This section identifies which of 10 crystals that contain tantalum reaches an effective electron mass of 0.90 mₑ to within 0.10 mₑ. Each candidate is calculated in turn with PBE in SIESTA. The band gap of each candidate is known from earlier calculations and is listed below.

| candidate | structure | band gap (eV) |
|---|---|---|
| Na2TaNbO6 | R3m | 2.1 |
| MgTa2SnO8 | Amm2 | 2.1 |
| KNaTaNbO6 | Pmmm | 1.7 |
| TaNbB2O8 | I-4m2 | 2.8 |
| LaTaO4 | Cmc2_1 | 3.3 |
| TaCu3Se4 | P-43m | 1.6 |
| LaTaPb2O6 | C2/m | 1.9 |
| Y2TaNbO8 | C2 | 3.6 |
| NaLiTa2O6 | Fm-3m | 2.2 |
| Ta3Al3N8 | P-6 | 0.7 |

Earlier results for crystals that contain tantalum show that those with a larger band gap mostly have a larger effective electron mass. This guides the choice of candidates.

1. The calculation begins with TaNbB2O8 and yields 4.15 mₑ.
2. Since the result exceeds the target, the next candidate has a smaller band gap. This is Ta3Al3N8 (0.7 eV), which gives 0.86 mₑ.

This crystal meets the target, and no further candidates are examined.